**A screen of crystals of space group I-42d that contain phosphorus for a given elastic constant C33**

Target: an elastic constant C33 of 29.95 GPa ± 4.00 GPa, sought among 11 crystals of space group I-42d that contain phosphorus. Each candidate is a separate PET-OMAD-S calculation in UPET.

Earlier calculations give the following values of formation energy for the candidates:

| candidate | formation energy (eV/atom) |
|---|---|
| GaAlP2 | -0.4822 |
| MgGeP2 | -0.2924 |
| SiSnP2 | 0.0261 |
| GePbP2 | 0.1239 |
| CuPN2 | -0.2855 |
| Ga2AsP | -0.3560 |
| CdSnP2 | -0.0887 |
| CuGeP2 | -0.0541 |
| CuSnP2 | -0.0099 |
| CdGeP2 | -0.0969 |
| CuSiP2 | -0.1462 |

The choice was guided by earlier results for crystals of space group I-42d that contain phosphorus: where the formation energy is higher, the elastic constant C33 is mostly lower. The search begins with CdGeP2, whose elastic constant C33 comes out at 94.17 GPa. To bring the value down, a candidate with a higher formation energy is needed. CuSnP2, whose formation energy is -0.0099 eV/atom, gives 97.06 GPa. Against expectation, CuSnP2 took the result away from the target. Clearly more than formation energy is involved. The search proceeds with the remaining candidates. With the result too high, the next choice is GePbP2, which has a higher formation energy (0.1239 eV/atom). The calculation gives 31.47 GPa. The result lies within the tolerance, which makes this the crystal being looked for.